The aim here is to find the biaxial strain in the (10-10) plane at which AlInSbP (P3m1) has a volume per atom of 27.566 Å³, within 0.030 Å³. The calculations use SevenNet-l3i5 in SevenNet 0.13.0. The available runs cover -2.4, -1.6, -0.8 and 0 %, and nothing in between or beyond.

The first run, at 0 %, gives 27.781 Å³. So far the result is too high. We know that stretching a crystal usually gives it more volume, so the search moves to −1.6 %. That run gives 27.326 Å³. The last two points, joined by a straight line, hit the target at about −0.76 %. At −0.8 %, the nearest setting on offer, the result is 27.551 Å³. This lands within the tolerance around the target of 27.566 Å³, so no further runs are needed.